Dependence of the density of CdCuPb2O4 (P4/mmm) on pressure, with a search for a set value

This section determines the pressure at which the density of CdCuPb2O4 (P4/mmm) reaches 8.57 g/cm³, within 0.03 g/cm³. The answer is obtained from PBE calculations in the unnamed code. The available runs are restricted to the settings 0, 1.5, 3 and 6 GPa.

The first run, at 0 GPa, gives 7.90 g/cm³. The last value was too low. Because pressure raises the density, the search continued at 3 GPa, where the value is 8.24 g/cm³. From the last two runs, a linear estimate puts the target at approximately 5.9 GPa. The next run is therefore at 6 GPa, the nearest setting available, and gives 8.55 g/cm³. The value is within the tolerance of the target, so the search stops here, after three runs in total.